Among 9 crystals that contain cadmium, we seek one whose Debye temperature is 254.5 K, to within 4.0 K. Each candidate is calculated in turn with r2SCAN, using GPAW 26.7.0.

We begin from the values of volume per atom found in earlier calculations, which are given for each candidate in the table.

| candidate | structure | volume per atom (Å³) |
|---|---|---|
| Cd6Mo | Fm-3m | 21.361 |
| ZnCd3Te2SeS | Pm | 29.203 |
| CdO | zinc blende | 16.316 |
| Ga2CdGeAs4 | I-42m | 24.019 |
| Zn2CdSe3 | P3m1 | 24.549 |
| ZnCd3Te4 | P-43m | 33.190 |
| ZnCdSe2 | P3m1 | 25.625 |
| ZnCdTeSe | Pmm2 | 28.446 |
| BaCd2P2 | P-3m1 | 25.806 |

Among crystals that contain cadmium, a larger volume per atom has mostly gone together with a lower Debye temperature in earlier results. We use this tendency to choose among the candidates.

The first candidate is ZnCd3Te4. Its Debye temperature comes out as 176.8 K. The result falls short of the target. We therefore turn to Zn2CdSe3, whose volume per atom is smaller at 24.549 Å³, and obtain 239.2 K. Assuming a straight-line relation between the last two results, we arrive at a volume per atom of about 22.430 Å³. Taking Cd6Mo, at 21.361 Å³ the nearest remaining, we find 253.2 K. The result matches the target of 254.5 K within the tolerance, so this is the crystal we were looking for.